The goal is a bulk modulus of 235.3 GPa for Hf3CN2 (P2_1/m), with a tolerance of 0.5 GPa, and the setting we vary is the share of Hf replaced by Zr. Each run is a PET-OMat-S calculation in UPET. Runs exist for 33.3, 50, 83.3 and 100 %. Those are the only settings we can pick from.

At 100 %, the first calculation comes out at 230.4 GPa. So the opening run was at the edge of the range, and it gave too low a value. There is no room to go further out, which means every remaining candidate is on one side. We take 50 % next and get 235.5 GPa. That meets the target of 235.3 GPa within the tolerance. The search took two runs in total.